Finding the right biaxial strain in the (100) plane for the density of Sr2SnO4 (I4/mmm)

We looked for the biaxial strain in the (100) plane that brings the density of Sr2SnO4 (I4/mmm) to 5.650 g/cm³, with a tolerance of 0.020 g/cm³, using rigid-ion Morse in LAMMPS. Our choice was restricted to the settings we could actually run, which were -2, -1, 0, +1 and +2 %.

At -2 %, the result is 5.814 g/cm³.

So far the value is too high. We know that stretching a crystal usually lowers its density, so the next step was 0 %, which gave 5.651 g/cm³.

This meets the target of 5.650 g/cm³ within the tolerance, which ends the search.